This entry tracks the search for the strain along [100] under uniaxial stress that brings the minimum direct gap of Nb2O5 (Cmmm) to 2.13 eV, within 0.01 eV, using PBEsol calculations in Quantum ESPRESSO 7.5. The available runs cover -0.8, 0, +0.8 and +1.6 %, and nothing in between or beyond.

The search begins at 0 %, with a result of 2.19 eV.

Too high so far. To see which way the value moves, we add a run at -0.8 %, which gives 2.22 eV.

A straight line through the last two runs reaches the target at about +1.60 %. The nearest available setting is +1.6 %, which gives 2.13 eV.

It is within the tolerance, so the search is done after three runs.